**How the thickness of a hydrogen-capped film with (111) faces was adjusted to set the ionisation energy of Si (diamond)**

For Si (diamond), we looked for the thickness of a hydrogen-capped film with (111) faces at which the ionisation energy was 5.120 eV, give or take 0.006 eV. We ran HSEsol in VASP at one setting after another. The structures used here came from an earlier relaxation with PBEsol. We could only run calculations at 9.4, 12.6, 15.7 and 18.8 Å, so we limited the search to these settings.

The first run, at 9.4 Å, gave 5.237 eV. We had started at one end of the range, and the result there was already too high. Because no setting lay further out on that side, the search could only continue in the other direction. The next run used 15.7 Å and returned 5.144 eV.

Still short of the target, we kept going in the same direction to 18.8 Å. The result was 5.120 eV. That was close enough, and the search ended here.